The question here is at which biaxial strain in the (0001) plane the strain normal to the plane of MgTiBi2O6 (R3) reaches −0.64 %, to within 0.10 %. We answer it with LDA calculations in VASP. The available settings are -1.6, -0.8, +0.8 and +1.6 %. Any answer therefore has to be one of these values.

Our first calculation is at +1.6 %. The result is −1.15 %. The result so far is too low. Since a crystal that is stretched in a plane usually gets thinner across it, the next setting should lie on the side that corrects this, so we ran −0.8 %, which gave 0.63 %.

A straight line through the last two runs reaches the target at about +0.91 %. The nearest available setting is +0.8 %, which gives −0.59 %. The value is within the tolerance, which completes the search after three runs.